Selecting among films that contain phosphorus by electron affinity

Among 10 films that contain phosphorus, one is to be found whose electron affinity equals 3.67 eV within a tolerance of 0.05 eV. The candidates are calculated one after another, with HSE06@PBE in GPAW. Prior to these calculations, each crystal structure was relaxed with PBE.

Earlier calculations provide the band gap for every candidate, as given in the following table.

| candidate | crystal structure | film | band gap (eV) |
|---|---|---|---|
| Al2AsP(11-20) | P3m1 | 7.9 Å | 2.5 |
| Al2InP3(11-20) | P3m1 | 6.0 Å | 1.3 |
| Ga6AsP5(100) | C2 | 5.9 Å | 1.0 |
| AlBPN(11-20) | P3m1 | 4.8 Å | 2.3 |
| Ga3SbAsP(100) | Imm2 | 8.2 Å | 1.3 |
| GaP(11-20) | wurtzite | 7.8 Å | 2.4 |
| Al3B2P5(100) | Imm2 | 5.4 Å | 0.7 |
| B3SbP2(11-20) | P3m1 | 8.5 Å | 0.8 |
| InP(11-20) | wurtzite | 4.2 Å | 2.7 |
| In2AsP(110) | – | 8 Å, As at the surface | 1.6 |

The selection is guided by earlier results for films that contain phosphorus, in which a larger band gap mostly accompanies a smaller electron affinity.

The first candidate chosen is GaP(11-20). Its electron affinity is calculated as 3.54 eV.

Since the result falls short of the target, the next candidate should have a smaller band gap. AlBPN(11-20) is chosen (2.3 eV), and 3.63 eV is obtained.

This crystal is therefore the one sought, and the search is ended.